Finding the pressure that gives HfN (NiAs type) a target lattice parameter a

To find the pressure that brings the lattice parameter a of HfN (NiAs type) to 3.137 Å (within 0.004 Å), I ran a series of PBE calculations with CP2K 2026.2. The choice is limited to 0, 5, 10 and 15 GPa, so any answer has to be one of those.

At 0 GPa the result is 3.145 Å. At this point the result is too high. The physics helps here: pressure usually shortens the lattice parameters. So 10 GPa is the sensible next step, and it returns 3.108 Å. With the target bracketed by 0 GPa and 10 GPa, the next step is 5 GPa, which gives 3.126 Å. Neither 0 GPa nor 5 GPa is within the tolerance, although the target of 3.137 Å sits between their results and no setting lies between them. The closest result belongs to 0 GPa: 3.145 Å. A linear estimate places the target at about 2.1 GPa.

Here is the full list of runs, in the order I ran them:

```
pressure (GPa)  a (Å)
0               3.145
10              3.108
5               3.126
```